The question here is at which biaxial strain in the (001) plane the mean nearest-neighbour distance of Si6GeC (Pm) reaches 2.1234 Å, within 0.0020 Å. We answer it with PBE calculations in GPAW 26.7.0. Calculations are possible at -4.5, -3, -1.5 and 0 %, and at no other settings.

To begin, we calculate at 0 %. The result is 2.1642 Å. So far the value is too high, and stretching a crystal usually moves its atoms apart. That points to −3 % as the next setting, and it gives 2.1370 Å. Drawing a straight line through the last two points puts the target near −4.5 %. We run at −4.5 %, the closest setting we can use, and get 2.1248 Å. This is within the tolerance of the target, so the search stops here.